Let's find the pressure at which the density of TcN (Pm-3m) hits 8.544 g/cm³, within 0.008 g/cm³. We use VASP 6.6.1 with PBE for each run. The list of possible settings is short: 0, 1.5, 3 and 6 GPa. Nothing outside that list can be run.

First we try 0 GPa. The result is 8.509 g/cm³. Here the physics tells us where to go: pressure raises the density. Our value is too low, so we step to 3 GPa and get 8.586 g/cm³.

The linear estimate from the last two runs is about 1.4 GPa. We take 1.5 GPa, the nearest setting we have, which gives 8.548 g/cm³. This is close enough to 8.544 g/cm³, and we can stop after three runs.